The lattice parameter c of NbGe2 (P6_222) should reach 6.795 Å within 0.001 Å. The share of Nb replaced by Ta is varied to find the point. Method: PET-OMat-S, program: UPET. Calculations can be done for 0, 33.3, 66.7 and 100 % and for no other settings.

The first run is at 100 %. It gives 6.781 Å.

An extreme setting was used for the first run. The value it gave was too low. The search can only move one way from there. 33.3 % came next. It gave 6.795 Å. Done. 33.3 %, with 6.795 Å. Total: two runs.